The question for W2MoSe2S4 (single layer) is at which biaxial strain in its plane its minimum direct gap reaches 1.775 eV, within 0.020 eV. We answer it with PBEsol calculations in VASP. The settings available for runs are 0, +1, +2 and +4 %, and only those.

First up is +1 %, giving 1.659 eV. Since the result is too low and a single run gives no direction, we add a run at +2 %, which gives 1.548 eV.

A linear estimate from the last two points puts the target near 0.0 %, so we run the closest setting, 0 %, and get 1.773 eV. Good enough: it is inside the tolerance band around 1.775 eV, so no further runs are needed.